This memo describes a search among 13 crystals of space group P4/nmm for a crystal whose density is 10.062 g/cm³, within 0.300 g/cm³. Each candidate is calculated in turn with PBE in the unnamed plane-wave code. For each candidate, the mean atomic mass is already known and is given in the following table.

```
candidate  mean atomic mass (u)
LiHgS                        80
Bi3O                        161
AgSi                         68
Al4Ni                        33
Mo2As                        89
BSe2                         56
SbBr                        101
TiTe2                       101
PtW5Te                      177
InBi3O                      152
Rb2H                         57
CaGaF3                       33
CO                           14
```

In earlier results for crystals of space group P4/nmm, the mean atomic mass and the density mostly rise together, so that a higher mean atomic mass tends to mean a higher density. The candidates are picked with this in mind.

Starting with CaGaF3, the calculated density is 3.414 g/cm³. This is too low, so the next candidate has a higher mean atomic mass: SbBr, whose mean atomic mass is 101 u. It gives 6.097 g/cm³. Since the value is too low, the next choice is InBi3O, with a higher mean atomic mass of 152 u. The result is 9.864 g/cm³. This is the crystal the search was looking for.